For Cs2Sn2I3Br3 (Pmmm), the in-plane stress depends on the biaxial strain in the (001) plane. Using MACE-MPA-0+D3(BJ) in MACE, we search for the biaxial strain in the (001) plane that gives -0.888 GPa, within 0.080 GPa. Consider only -1.5, -0.75, +0.75 and +1.5 %, since runs at any other setting are not possible here.

The first run, at +1.5 %, gives 0.729 GPa. The value so far is too high. Since more stretching needs more tensile stress, the next setting is -0.75 %. It gives -0.409 GPa. Drawing a straight line through the last two results puts the target near -1.70 %. The closest setting available is -1.5 %. It gives -0.848 GPa. The result is within the tolerance of the target value, so no further run is needed. The search took three runs.